The biaxial strain in the (001) plane at which the density of RbKIBr (P4/mmm) equals 2.922 g/cm³, to within 0.009 g/cm³, is found by calculations in VASP 6.6.1 with PBE. Runs can be carried out at 0, +1.2, +2.4 and +3.6 % and at no other setting.

Starting at 0 % gives 3.039 g/cm³. The value so far is too high. Since stretching a crystal usually lowers its density, the next run uses +1.2 %. It gives 2.979 g/cm³. From the last two runs, a straight line puts the target near +2.3 %. Taking the closest setting, +2.4 %, gives 2.920 g/cm³. The tolerance is met, so no further run is needed.

For reference, the runs are tabulated here in the order in which they were carried out.

```
strain (%),density (g/cm³)
0,3.039
1.2,2.979
2.4,2.920
```